Our question concerns SrSiO3 (cubic perovskite): what biaxial strain in the (001) plane brings its minimum direct gap to 7.01 eV, give or take 0.01 eV? To find out, we run r2SCAN0 calculations in VASP. The set of possible settings is fixed: runs can be made at -1.5, -1, -0.5 and 0 %, but not at any other value.

The first calculation, at -1 %, yields 7.17 eV. Because the result is too high and a single run says nothing about the direction, we add a run at -1.5 %. The result is 7.25 eV. If we draw a straight line through the two most recent results, it meets the target near 0.00 %. We therefore run at 0 %, the closest setting we can use, and get 7.01 eV. The result is within the accepted tolerance, so we can stop.